### Tuning the mean nearest-neighbour distance of Al4InP5 (R3m) through the strain along [0001] under uniaxial stress

In this section I look for the strain along [0001] under uniaxial stress that brings the mean nearest-neighbour distance of Al4InP5 (R3m) to 2.379 Å, within 0.001 Å, with calculations done in VASP at the PBEsol level. Only the settings -0.5, 0, +0.5 and +1 % were available for the runs.

The search begins at +0.5 %, where the result is 2.384 Å. Physics gives a clear hint here: stretching a crystal usually moves its atoms apart. With the value too high, the next setting to try was -0.5 %, and it produced 2.374 Å. Drawing a straight line through the last two results, the target would be reached at about 0.00 %. The closest setting available is 0 %, and it gives 2.379 Å. This value is sufficiently close to the target, and so no further runs were needed.